# The density of crystals that contain potassium and the selection of a candidate

In this section, 13 crystals that contain potassium were searched for one with a density of 5.1 g/cm³ to within 0.1 g/cm³. The runs were made one after another with PET-OMAD-S in UPET. Before the search, the mean atomic mass of every candidate was available. These values are listed in the table that follows.

| candidate | structure | mean atomic mass (u) |
|---|---|---|
| K2Ca2SbAs | P4mm | 59.17 |
| KLaBi | I4/mmm | 129.00 |
| KTaO3 | R-3 | 53.61 |
| K3Bi | P6_3/mmc | 81.57 |
| K3NaS2O8 | P-3m1 | 23.74 |
| KAgTe | P4/nmm | 91.52 |
| KNaBr2 | P-3m1 | 55.47 |
| K2Au3 | Immm | 133.82 |
| KZnAs | P6_3/mmc | 59.80 |
| K2Se3 | Pnma | 63.02 |
| K2PdSe2 | Immm | 68.51 |
| KYO2 | R-3m | 40.00 |
| K2Pd3Se4 | Fddd | 79.26 |

The selection was guided by earlier results for crystals that contain potassium, in which the density was mostly higher where the mean atomic mass was higher.

1. The search began with K2Au3, which gave 8.4 g/cm³.
2. The result exceeded the target, and a candidate with a lower mean atomic mass was chosen, K2PdSe2 at 68.51 u. This gave 4.3 g/cm³.
3. A straight line through the last two results put the target at a mean atomic mass of about 81.25 u. Of the candidates left, K3Bi came nearest, at 81.57 u, and it gave 3.1 g/cm³.
4. Contrary to the rule of thumb, K3Bi gave a value further from the target. The mean atomic mass was thus not the only factor, and the search continued. As the value was below the target, KLaBi was calculated next, having a higher mean atomic mass, 129.00 u. It gave 5.4 g/cm³.
5. As the value was above the target, KAgTe was calculated next, having a lower mean atomic mass, 91.52 u. It gave 5.2 g/cm³.

This result met the target of 5.1 g/cm³ within the tolerance, so the crystal sought had been identified after five runs.